To find a crystal among 12 crystals with the cubic Laves structure whose longitudinal speed of sound equals 6.935 km/s within 0.200 km/s, we calculated the longitudinal speed of sound candidate by candidate using PET-OMat-S in UPET 0.3.1.

The mean atomic mass of each candidate is already known and is listed in the following table.

| candidate | mean atomic mass (u) |
|---|---|
| ScIr2 | 143.1 |
| NaNi2 | 46.8 |
| KBi2 | 152.4 |
| MgAg2 | 80.0 |
| LaAl2 | 64.3 |
| CaAl2 | 31.3 |
| CaPd2 | 84.3 |
| HfIr2 | 187.6 |
| RbBi2 | 167.8 |
| CaGa2 | 59.8 |
| YAl2 | 47.6 |
| HfCo2 | 98.8 |

The choice of candidates was guided by earlier results for crystals with the cubic Laves structure, in which a higher mean atomic mass mostly goes together with a lower longitudinal speed of sound.

1. The search started with NaNi2, whose longitudinal speed of sound comes out as 5.223 km/s.
2. This is below the target, so we turned to a crystal with a lower mean atomic mass, namely CaAl2 (31.3 u), which gives 6.948 km/s.

The crystal thus meets the target of 6.935 km/s within the tolerance and is the one the search was aimed at.